For CO2 (Cmce), the task is to tune the pressure until the density is 1.743 g/cm³, within 0.010 g/cm³. Each setting is calculated with rVV10 in the unnamed code. We can run the calculation at 0, 0.5, 1 and 2 GPa, but not at settings between these values.

The search begins at 0.5 GPa, with a result of 1.819 g/cm³.

Our current value was too high. Physics helps here: pressure raises the density. That fixes the side of the next setting, 0 GPa, and the run there gave 1.742 g/cm³.

That meets the target of 1.743 g/cm³ within the tolerance, which ends the search after two runs.